### Ge (diamond): lattice parameter a against share of Ge replaced by Si

This section determines, by PET-OMat-S calculations in UPET 0.3.1, the share of Ge replaced by Si that brings the lattice parameter a of Ge (diamond) to 5.7280 Å within 0.0200 Å. The set of permitted settings is restricted to 0, 12.5, 50, 75 and 100 %.

The search begins at 0 %, where the value obtained is 5.7682 Å. An extreme setting was used first and gave a value above the target. The search is thus confined to the settings on the opposite side, of which 50 % is taken next. It yields 5.6000 Å. Assuming a straight line through the last two results, the target lies near 12 %. The run is made at the closest available setting, 12.5 %, and gives 5.7220 Å. The result lies within the tolerance, so the search ends here.